## Screening crystals that contain silicon by bulk modulus

A bulk modulus of 78.44 GPa, within 5.00 GPa, is sought among 11 crystals that contain silicon. The bulk modulus of each candidate is obtained separately from an r2SCAN calculation in VASP 6.6.1. The table below lists the formation energy for each candidate, taken from earlier calculations.

```
candidate   structure  formation energy (eV/atom)
SiGe            P-3m1                       0.019
TiWSiC3          P3m1                       0.026
Ni3IrSi8        Pm-3m                      -0.417
TiTaSi2        P4/mmm                      -0.276
HfWSi            Pnma                      -0.658
Si3Sn            P3m1                       0.157
MgSiAs2         I-42d                      -0.425
Ni2SiGe3        Pn-3m                      -0.153
ZrHfSiGeO8      I-4m2                      -3.168
TiSi2            Fddd                      -0.519
Ni3PtSi8        Pm-3m                      -0.345
```

Earlier results for crystals that contain silicon point to a tendency for the bulk modulus to be lower when the formation energy is higher, and the search makes use of this. The crystal Ni3IrSi8 comes first, and its bulk modulus turns out to be 177.01 GPa. As the result is too high, the search moves to a higher formation energy and takes Si3Sn (0.157 eV/atom), which comes out at 76.62 GPa. This result lies within the tolerance, and the crystal is the one sought.